How the biaxial strain in the (0001) plane was adjusted to set the minimum direct gap of GaN (wurtzite)

In this example we wanted to know at which biaxial strain in the (0001) plane the minimum direct gap of GaN (wurtzite) reached 1.92 eV, within 0.01 eV. We answered this with PBEsol calculations in VASP 6.6.1. We restricted ourselves to -1, -0.5, 0, +0.5 and +1 %, because no calculations could be carried out at any other setting.

At +0.5 %, the first calculation gave 1.88 eV. The result was too low. With only one point we could not know which way to go, so a second run at +1 % followed. It gave 1.81 eV. A straight line through the last two runs reached the target at about +0.21 %. The nearest setting available was 0 %, which gave 1.90 eV. That step was in the right direction but too short, so we continued to -0.5 %. It gave 1.92 eV. That was close enough, and the search ended here.